For CrO2 (P4_2/mnm), the thickness of a film with (100) faces that gives a mean nearest-neighbour distance of 1.8212 Å, within 0.0010 Å, is sought with PBEsol calculations in VASP 6.6.1. Runs can be made at 4.4, 6.6, 8.8 and 11 Å and at no other settings.

Starting at 11 Å gives 1.8385 Å. The first run used the extreme setting and gave a value that is too high, so only settings on one side remain. The next is 6.6 Å, which gives 1.8206 Å. That is close enough to 1.8212 Å, within tolerance, so no further run is made.